## Finding the pressure at which Ga2Cd2O5 (P-3m1) reaches a target minimum direct gap

At what pressure is the minimum direct gap of Ga2Cd2O5 (P-3m1) equal to 1.691 eV, within 0.006 eV? We answer with G0W0@PBE runs in VASP. The geometries come from an earlier relaxation with another method, rev-vdW-DF2. The search is restricted to 0, 2, 4 and 6 GPa, since no other settings can be run.

At 0 GPa, the first run gives 1.618 eV. Result of the first run: too low, at the end of the range. Hence the search continues on the one remaining side, with 4 GPa, which gives 1.694 eV. The result meets the target 1.691 eV within the tolerance, so no further run is needed. Between the runs, an interpolation puts exactly 1.691 eV at about 3.84 GPa.